The aim is to find the strain along [010] under uniaxial stress at which In5Sb3P2 (Imm2) has a volume per atom of 29.928 Å³, to within 0.020 Å³. Calculations use LDA in SIESTA. The available runs cover -1, 0, +1 and +2 % and no other settings.

At 0 %, the first result is 30.070 Å³.

The value so far is too high. Since stretching a crystal usually gives it more volume, the next run moves to -1 %. It gives 29.938 Å³. The result is close enough to 29.928 Å³, and no further runs are needed.